Out of 8 crystals that contain silicon, which has a minimum direct gap of 0.64 eV, within 0.10 eV? I computed candidates one after another with revPBE+D3(BJ) in CP2K. All structures had been relaxed with PBE before these runs. Each candidate's mean atomic mass is known in advance:

| candidate | structure | mean atomic mass (u) |
|---|---|---|
| Si3N4 | P6_3/m | 20 |
| Si5SnC6 | P3m1 | 28 |
| Si3P4 | P6_3 | 30 |
| SnSiO4 | I4_1/amd | 35 |
| SiO2 | C2 | 20 |
| Si3N4 | P31c | 20 |
| Si2GeSn3N8 | Pm | 43 |
| Si4SnC5 | R3m | 29 |

Among crystals that contain silicon, those with a higher mean atomic mass have mostly had a smaller minimum direct gap in earlier results. That guides which candidate to try.

First candidate Si3N4 (P6_3/m), result 4.46 eV. Since the value is too high, the next candidate is Si3P4, whose mean atomic mass is higher (30 u). Result: 0.71 eV. That is the one, so no further candidates need to be checked.